Here we search for one setting. What thickness of a film with (001) faces brings the ionisation energy of Na3AsS4 (I-43m) to 5.975 eV? We accept any result within 0.010 eV. The runs use VASP with PBEsol. Runs are possible at 7, 10.5, 14 and 17.5 Å, and at no other setting.

We begin with a run at 17.5 Å. It returns 5.927 eV. We started at the extreme setting. The value was too low. So we can only move in one direction, and 14 Å comes next. It gives 5.945 eV. We moved toward the target but stopped short. The next run is at 10.5 Å, further on. The result is 5.973 eV. The result lies within the tolerance. The search is over after three runs.

Here is the full list of runs. The order is the order of calculation.

```
thickness (Å)	ionisation energy (eV)
17.5	5.927
14	5.945
10.5	5.973
```